We determine, with PBEsol calculations in VASP, the shear strain between [010] and [001] that brings the band gap of Sc2InN3 (C2/m) to 1.35 eV within 0.01 eV. Calculations are available only at 0, +1.8, +3.6 and +5.4 %.

At +5.4 %, the first run yields 1.21 eV. With the extreme setting already giving too low a value, only settings in one direction are left to test. Next is +3.6 %, with a result of 1.28 eV. Drawing a straight line through the last two results gives about +1.8 % for the target. We use +1.8 %, the nearest available setting, and obtain 1.35 eV. The result lies within the tolerance, so the search stops here.